Which of these 10 crystals of three elements has a volume per atom of 12.231 Å³, give or take 0.300 Å³? We go through them one by one, computing the volume per atom with PBEsol in SIESTA 5.4.2. The table below gives the mean atomic mass, which we already have for each candidate.

| candidate | structure | mean atomic mass (u) |
|---|---|---|
| TaNbSi2 | Pmm2 | 82.5 |
| Li2AgPb | F-43m | 82.2 |
| Ti2N2O | Cc | 27.9 |
| Sc4C3N | Pm-3m | 28.7 |
| WSn3O8 | Immm | 55.7 |
| Ti4WC5 | R-3m | 43.5 |
| B2PN | P-4m2 | 16.7 |
| Ti3CoS6 | R-3 | 39.5 |
| GaCu6Pb | Pmm2 | 82.3 |
| PdWS4 | Imma | 69.8 |

For crystals of three elements, earlier results show that the mean atomic mass and the volume per atom mostly rise together, with a higher mean atomic mass going along with a larger volume per atom, and that guides the search.

First up is Ti3CoS6, which gives 15.726 Å³.

The result is too high, so a crystal with a lower mean atomic mass comes next: B2PN, with a mean atomic mass of 16.7 u. It gives 8.695 Å³.

A straight line through the last two results puts the target at a mean atomic mass of about 28.2 u. Among the candidates left, Ti2N2O comes nearest with 27.9 u, and it gives 10.342 Å³.

We're below the target, so we pick Sc4C3N, whose mean atomic mass of 28.7 u is higher. That gives 12.151 Å³.

This is the one we wanted, and the search ends after four runs.